At what thickness of a film with (110) faces does the minimum direct gap of InAs (zinc blende) come to 0.862 eV, within 0.070 eV? To answer this, we ran calculations with WC in GPAW 26.7.0 at a sequence of settings. The geometries entering these calculations come from an earlier relaxation with PBE. The set of settings we were able to run comprises 4.4, 8.7, 13.1 and 17.5 Å and nothing else.

The first run, at 4.4 Å, gave 1.784 eV. Since the first result was too high and had come from a setting at the edge of the range, every remaining candidate lay on a single side of it. The search moved to 13.1 Å, and this run gave 0.494 eV. The target therefore lies between the results at 4.4 Å and 13.1 Å, so we ran next at 8.7 Å, which lies between them, and obtained 0.832 eV. Since this is within the tolerance, the search was complete.

The table below lists all runs described so far, in the order in which they were made.

| thickness (Å) | minimum direct gap (eV) |
|---|---|
| 4.4 | 1.784 |
| 13.1 | 0.494 |
| 8.7 | 0.832 |